We want the biaxial strain in the (10-10) plane that brings the maximum zone-centre phonon frequency without LO shift of CdCO3 (R-3c) to 1361.9 cm⁻¹, give or take 1.0 cm⁻¹. Calculations with PBE, run in the unnamed code, are used to find it. Worth bearing in mind that runs are limited to -3.6, -2.4, -1.2 and 0 %.

Starting at -1.2 %, the result is 1359.0 cm⁻¹. That is too low, and one run does not show which way to go, so a second run is made at -3.6 %. It gives 1372.3 cm⁻¹. Between -3.6 % and -1.2 % the value passes the target, so -2.4 % is tried next. Result: 1365.8 cm⁻¹. No setting hits the target. -2.4 % and -1.2 % are neighbours and 1361.9 cm⁻¹ lies between their results, but neither is within the tolerance. Closest is -1.2 % at 1359.0 cm⁻¹. A straight line between the two reaches 1361.9 cm⁻¹ at about -1.7 %.